I am looking for a crystal among 12 crystals that contain gallium whose band gap is 0.581 eV, within 0.100 eV. Each candidate is calculated in turn with PBEsol+D3 in SIESTA. Before these calculations, all structures were relaxed with PBE. The following table gives the known mean atomic mass for every candidate.

```json
[
  {"candidate": "MgGa2O4 (Imma)", "mean atomic mass (u)": 33},
  {"candidate": "AlGa2SbAs2 (Cm)", "mean atomic mass (u)": 73},
  {"candidate": "Al5GaN6 (Cm)", "mean atomic mass (u)": 24},
  {"candidate": "Al2Ga2P3N (Pm)", "mean atomic mass (u)": 38},
  {"candidate": "Al2Ga2P3N (C2)", "mean atomic mass (u)": 38},
  {"candidate": "Al3Ga4InN8 (R-3m)", "mean atomic mass (u)": 37},
  {"candidate": "Ga2SbAs (P-4m2)", "mean atomic mass (u)": 84},
  {"candidate": "GaInN2 (R-3m)", "mean atomic mass (u)": 53},
  {"candidate": "Al2Ga2P3N (Fmm2)", "mean atomic mass (u)": 38},
  {"candidate": "Sr6GaN5 (P6_3/mcm)", "mean atomic mass (u)": 55},
  {"candidate": "Al2Ga2P3N (Cm)", "mean atomic mass (u)": 38},
  {"candidate": "MgGa2O4 (spinel)", "mean atomic mass (u)": 33}
]
```

Among crystals that contain gallium, the mean atomic mass and the band gap have mostly moved in opposite directions in earlier results: where the mean atomic mass is higher, the band gap is usually smaller. The search uses this as a guide.

The calculation for Ga2SbAs, the first candidate, gives 0.000 eV. That is too low, so the next candidate should have a lower mean atomic mass: AlGa2SbAs2, with 73 u. It gives 0.352 eV. Below target. The next choice is Sr6GaN5, with a lower mean atomic mass of 55 u, giving 0.536 eV. So this is the crystal that fits the target of 0.581 eV. The search ends after three runs.